The task is to find the pressure that gives ZrH2 (I4/mmm) a density of 5.95 g/cm³, to within 0.02 g/cm³. The density is calculated with r2SCAN in VASP 6.6.1. Only the settings 0, 4, 8 and 12 GPa can be computed.

The first run, at 4 GPa, gives 5.80 g/cm³. The value so far is too low. It is known that pressure raises the density. The next setting is therefore 12 GPa, on the side this points to. It gives 6.09 g/cm³. A straight line through the last two runs reaches the target at about 8.1 GPa. The nearest available setting is 8 GPa, and it gives 5.95 g/cm³. The result falls within the tolerance around the target. The search is complete after three runs.

For reference, the next table records every run in this section. The rows follow the order in which the runs were made.

| pressure (GPa) | density (g/cm³) |
|---|---|
| 4 | 5.80 |
| 12 | 6.09 |
| 8 | 5.95 |